# Finding the strain along [110] under uniaxial stress that gives Zr3HfO8 (P-4m2) the wanted mean nearest-neighbour distance

We look for the strain along [110] under uniaxial stress at which Zr3HfO8 (P-4m2) has a mean nearest-neighbour distance of 2.0764 Å, within 0.0006 Å, and run PBEsol calculations in VASP to find it. We can run the calculations only at -1, 0, +1 and +2 %.

Our first run uses 0 % and returns 2.0719 Å. With the value too low, we turn to +2 %, because stretching a crystal usually moves its atoms apart. This run gives 2.0782 Å. A straight line through the last two runs reaches the target at about +1.4 %. The nearest available setting is +1 %, which gives 2.0752 Å. Between +1 % and +2 % there is no further setting to try, and neither result falls within the tolerance of the target. The best we have is +1 %, which gives 2.0752 Å. Interpolating linearly, 2.0764 Å would lie at about +1.4 %.